For LiI (rock salt), the biaxial strain in the (001) plane that gives an in-plane stress of 0.342 GPa, within 0.070 GPa, is sought here with PBE+D3 in CP2K 2026.2. The accessible settings are limited to -1.5, -0.75, +0.75 and +1.5 %, and no intermediate values can be run.

A first run at −1.5 % yields −0.791 GPa. It is known that more stretching needs more tensile stress. With the current value too low, the search moves to −0.75 %, and the run returns −0.375 GPa. Using a straight line through the last two runs, the estimate is about +0.54 %. The nearest setting, +0.75 %, yields 0.336 GPa. That result lies within the tolerance, so the search stops here after three runs.